The aim is to identify which of 12 crystals of four elements has an elastic constant C12 of 164.26 GPa, to within 5.00 GPa. The elastic constant C12 is calculated with PET-OMAD-S in UPET, one candidate at a time. Previous calculations have established the volume per atom of each candidate. The table below presents these values.

```
candidate            volume per atom (Å³)
Ga2InBi2Sb (P3m1)                    32.6
GaInSbP3 (P3m1)                      24.4
Y2ScAlN4 (R-3m)                      12.0
HfNiRuSi2 (I-4m2)                    14.1
Al4Bi2SbAs (P-42m)                   28.8
Sr2InTlCd4 (R-3m)                    25.7
Mg2CdBiCl3 (P4/mmm)                  25.2
In3SbAsP (P3m1)                      29.2
HfTaWC3 (I4mm)                       11.1
Na2TiMoO6 (R3)                       11.3
Ga2In4Sb5P (P3m1)                    30.9
SrZnCuGe2 (I-4m2)                    18.7
```

For crystals of four elements, previous results suggest that the volume per atom and the elastic constant C12 tend to move in opposite directions: those with a larger volume per atom mostly have a lower elastic constant C12. This serves as a guide in the present search. As the first candidate, SrZnCuGe2 is calculated, yielding an elastic constant C12 of 27.68 GPa. The result is below the target, which points to a crystal with a smaller volume per atom. For HfTaWC3, with a volume per atom of 11.1 Å³, the value obtained is 260.10 GPa. A linear estimate from the last two results puts the target near a volume per atom of 14.2 Å³. The closest remaining candidate is HfNiRuSi2 (14.1 Å³), which yields 161.28 GPa. As this value is within the tolerance of the target, the search is concluded, and this crystal is the one sought.